We want the biaxial strain in the (11-20) plane at which ScGaN2 (P3m1) has an in-plane stress of 2.378 GPa, give or take 0.500 GPa, and find it with PBE in VASP. Only the settings -2, -1, +1 and +2 % are available for runs.

Starting at -2 %, the result is -4.318 GPa.
The current value is too low. It is known that more stretching needs more tensile stress, so -1 % is the sensible next step. The run at -1 % gives -2.252 GPa.
The linear estimate based on the last two results is about +1.2 %, so the next run is at +1 %, the nearest available setting. It gives 2.370 GPa.
That is within the tolerance, and the search is complete.